The question here is at which pressure the mean nearest-neighbour distance of GeSn3C2 (P3m1) comes within 0.0040 Å of 2.2966 Å. I answered it with PBEsol calculations in GPAW. I can only run the calculation at the following settings: 0, 4, 8 and 12 GPa.

At 0 GPa, the first run gives 2.3237 Å. The current value is too high. From physics, pressure usually brings the atoms closer together. The next setting is therefore 4 GPa, and there the value is 2.2994 Å. The run at 4 GPa gives 2.2994 Å and meets the target of 2.2966 Å, after two runs.